Using r2SCAN+D3(BJ) in the unnamed plane-wave code, we searched for the biaxial strain in the (010) plane at which NbWMo2Se8 (Pmm2) has a mean nearest-neighbour distance of 2.5255 Å, within 0.0010 Å. Only -1.5, -0.75, 0, +0.75 and +1.5 % are available as settings for the runs.

We started at 0 %. This gives 2.5350 Å. It is known that stretching a crystal usually moves its atoms apart. The result so far was too high, so the next setting was -0.75 %. This gave 2.5303 Å. From a straight line through the last two results, the target lies at about -1.52 %. At -1.5 %, the closest setting, the value is 2.5259 Å. The target was 2.5255 Å, and this result is within the tolerance. The search ended after three runs.